Which share of Mo replaced by W gives Au3Pt3Mo2 (P4mm) a density of 17.032 g/cm³, within 0.100 g/cm³? Calculations with MACE-MPA-0 in MACE settle this. We pick the answer from 0, 25, 50, 75 and 100 %, because those are the only settings we can run.

The first run, at 100 %, gives 19.146 g/cm³.

We begin at the edge of the range and get a value that is too high. This leaves one direction open, so we continue with 75 % and obtain 18.607 g/cm³.

A straight line through the last two points meets the target at roughly 2 %. At 0 %, the nearest setting, we get 17.005 g/cm³.

The result falls within the tolerance, and we stop after three runs.